At which biaxial strain in the (0001) plane does the minimum direct gap of GaBAsP (R3m) come to 1.639 eV, within 0.020 eV? Calculations with GLLB-SC, run in GPAW, are used to find out. Structural relaxation was carried out separately, with HSE06, before these values were calculated. The settings open to calculation are limited to -1.2, 0, +1.2 and +2.4 %.

The initial calculation, at 0 %, returns 1.591 eV.

Too low, but with only one point the direction is unclear. A second run at +2.4 % gives 1.364 eV.

The last step went the wrong way, so the next run is at -1.2 %, on the other side. It gives 1.674 eV.

No available setting reaches 1.639 eV within the tolerance. The adjacent settings -1.2 % and 0 % give results on either side of it. Setting -1.2 % is the closer, with 1.674 eV, and a linear estimate between the two gives about -0.7 %.